Finding the pressure that gives Ga2InBN4 (Cm) a target band gap

The aim of this search is to find the pressure at which the band gap of Ga2InBN4 (Cm) reaches 2.547 eV, within 0.010 eV. Each run is an HSE06@PBE calculation in GPAW. The calculations start from structures that were relaxed earlier with PBEsol. The set of settings for which runs can be carried out is fixed to 0, 5, 10 and 20 GPa.

The first run, at 0 GPa, gives 2.304 eV.

The first run used the setting at one end of the available range, and its result was too low. Only settings on one side of it remain, so the next run uses 10 GPa, which gives 2.448 eV.

A straight line through the last two runs reaches the target at about 16.9 GPa. The nearest available setting is 20 GPa, which gives 2.546 eV.

This value matches 2.547 eV within the tolerance, which ends the search.